Finding the biaxial strain in the (10-10) plane at which Al3AsP2 (P3m1) reaches a target mean nearest-neighbour distance

For Al3AsP2 (P3m1), we look for the biaxial strain in the (10-10) plane that brings the mean nearest-neighbour distance to 2.405 Å, allowing a deviation of 0.001 Å, and we do so by running PET-MAD-S 1.6 calculations in UPET 0.3.1. The only settings at which we can run the calculation are 0, +0.75, +1.5 and +2.25 %.

We begin at 0 %, where the calculation yields 2.384 Å. We know that stretching a crystal usually moves its atoms apart. With the current value too low, this points us toward +0.75 %, and the run there gives 2.394 Å. By a linear estimate from the last two runs, the target should lie at about +1.57 %. The run at +1.5 %, the nearest setting available, gives 2.401 Å. A straight line through the last two runs reaches the target at about +1.93 %. The nearest available setting is +2.25 %, which gives 2.405 Å. With 2.405 Å at +2.25 %, the target of 2.405 Å is reached, and the search ends after four runs.

All of the runs described above appear in the table below, which keeps them in the order in which they were made.

```
strain (%)	mean nearest-neighbour distance (Å)
0	2.384
0.75	2.394
1.5	2.401
2.25	2.405
```